Goal: among 14 crystals that contain germanium, find one whose minimum direct gap is 5.0 eV, allowing 0.2 eV either way. We run G0W0@PBE in VASP for one candidate at a time. The structures used here come from an earlier relaxation with PBE.

For each candidate the mean atomic mass is already available:

| candidate | structure | mean atomic mass (u) |
|---|---|---|
| SiGe | P6_3mc | 50.36 |
| Hf2PdPtSiGe | Pmm2 | 126.53 |
| ZrGeO4 | P-4m2 | 37.98 |
| Sr2TiGeO6 | Fm-3m | 39.17 |
| SiGe | P3m1 | 50.36 |
| TiGe3O8 | Cmmm | 32.81 |
| Si2Ge3Sn | I-4m2 | 65.46 |
| Si3GeO8 | P2/m | 23.74 |
| ZrSi2GeO8 | Pm | 29.00 |
| SiGeO4 | I4_1md | 27.45 |
| RuGe | zinc blende | 86.85 |
| MgGeN2 | R3m | 31.24 |
| Mg2SiGeO6 | R3 | 24.53 |
| GeO2 | I4_1/amd | 34.88 |

In earlier results for crystals that contain germanium, the crystals with a smaller minimum direct gap were mostly the ones with a higher mean atomic mass, so we use the mean atomic mass to guide the search. The first candidate is Hf2PdPtSiGe, and its minimum direct gap comes out as 1.2 eV. The result is below the target, so we move to a lower mean atomic mass and try Si2Ge3Sn, at 65.46 u. It gives 0.7 eV. For Si2Ge3Sn, the value went the wrong way despite the rule of thumb. Clearly the mean atomic mass does not tell the whole story, but we keep going. To bring the value up, we choose a crystal with a lower mean atomic mass, namely Si3GeO8 (23.74 u). The result is 6.1 eV. From the last two results, a straight line suggests a mean atomic mass of about 32.24 u. Among the remaining crystals, TiGe3O8 with 32.81 u is closest. It gives 1.2 eV. A straight line through the last two results puts the target at a mean atomic mass of about 25.78 u. Of the candidates left, Mg2SiGeO6 comes nearest (24.53 u), and it gives 7.0 eV. A linear estimate from the last two results points to a mean atomic mass of roughly 27.39 u. The closest remaining candidate is SiGeO4, at 27.45 u, which gives 5.1 eV. This is close enough to the target of 5.0 eV, so the search ends with this crystal after six runs.